I look for the share of N replaced by As that gives BN (zinc blende) a Young's modulus of 248 GPa, within 30 GPa. Method: PET-OMAD-S, run in UPET 0.3.1. I have no settings other than 0, 25, 50, 75 and 100 % to work with.

I begin with 50 % and get 330 GPa. The value is too high, and one run gives no direction. Second run at 0 %: 773 GPa. Further from the target than before. I switch sides and run 75 %, which gives 322 GPa. Closer, not there yet. I continue to 100 % and get 255 GPa. This result is within the tolerance, so no further runs are needed.